BaZr2PbO6 (Amm2): finding the pressure that gives the wanted change in volume per atom

Question: at which pressure does the change in volume per atom of BaZr2PbO6 (Amm2) reach -6.63 %, within 0.20 %? Calculations with r2SCAN in VASP are used to find out. We can set up runs at 3, 6, 9 and 12 GPa and at no other setting.

Beginning with 9 GPa, the value comes out at -5.19 %.

The value is above the target. To learn the direction, 3 GPa is tried next and gives -1.91 %.

The last two runs, joined by a straight line, put the target near 11.6 GPa. Next is 12 GPa, the nearest available, with -6.62 %.

That is within the tolerance of the target, so the search stops here.